This memo records a search for the biaxial strain in the (001) plane at which Fe2CoNiB4 (Pm) reaches a density of 7.072 g/cm³, give or take 0.010 g/cm³. All runs use PBE in the unnamed plane-wave code. My runs are limited to -2, -1, 0, +1 and +2 %.

A first calculation at 0 % yields 7.176 g/cm³. Status: the value is too high. From physics, stretching a crystal usually lowers its density. I therefore ran +2 % next, which returned 7.074 g/cm³. This is close enough to the target of 7.072 g/cm³, and the search ends after two runs.